Adjusting thickness of a film with (110) faces to set the density of states near the Fermi level of Ti (fcc)

The aim was a density of states near the Fermi level of 1.49 states/eV per atom for Ti (fcc), with a tolerance of 0.01 states/eV per atom, reached by varying the thickness of a film with (110) faces. All runs were done in the unnamed plane-wave code at the PBEsol level. Runs were available for 4.3, 8.6, 12.9 and 17.2 Å, and only for these.

Starting at 8.6 Å, the calculation returned 1.51 states/eV per atom.

Since the result was too high and a single run gave no direction, a second run followed at 12.9 Å. The result was 1.62 states/eV per atom.

The step had moved away from the target. The next run was therefore at 4.3 Å, on the other side, and gave 1.49 states/eV per atom.

With this the target of 1.49 states/eV per atom was met within the tolerance, and the search stopped.